## Finding the biaxial strain in the (110) plane at which ZrZnNi4 (F-43m) reaches a target volume per atom

The question is at which biaxial strain in the (110) plane the volume per atom of ZrZnNi4 (F-43m) reaches 12.751 Å³, within 0.020 Å³. This can be answered with calculations using vdW-DF-cx in SIESTA 5.4.2. Runs can be set up at -0.8, 0, +0.8 and +1.6 %, but not at any setting other than these.

Starting at 0 %, the calculation gives 12.502 Å³. So far the result is too low, and because stretching a crystal usually gives it more volume, the search moves to +0.8 %. That run gives 12.623 Å³. The linear estimate from the last two runs is about +1.65 %. The nearest setting I can use is +1.6 %, and it gives 12.745 Å³. That falls within the tolerance around the target, which ends the search.

Here are all the runs described above, in the order they were made:

<table>
<tr><th>strain (%)</th><th>volume per atom (Å³)</th></tr>
<tr><td>0</td><td>12.502</td></tr>
<tr><td>0.8</td><td>12.623</td></tr>
<tr><td>1.6</td><td>12.745</td></tr>
</table>